The minimum direct gap of Mg2CdO3 (C2/m) is to be brought to 2.94 eV, within 0.01 eV, by adjusting the biaxial strain in the (100) plane. Each run is an r2SCAN+D4 calculation in VASP 6.6.1. The crystal structures had previously been relaxed with PBEsol. Calculations are available at the following settings only: -1.5, -0.75, 0, +0.75 and +1.5 %.

A first run at 0 % gives 3.00 eV.

With the value too high and only one run available, the direction is unknown, and a second run at +0.75 % returns 2.97 eV.

Drawing a straight line through the two latest results gives roughly +1.50 %. The run is made at +1.5 %, the nearest available, and returns 2.94 eV.

The result meets the target within the tolerance, and the search stops here, after three runs.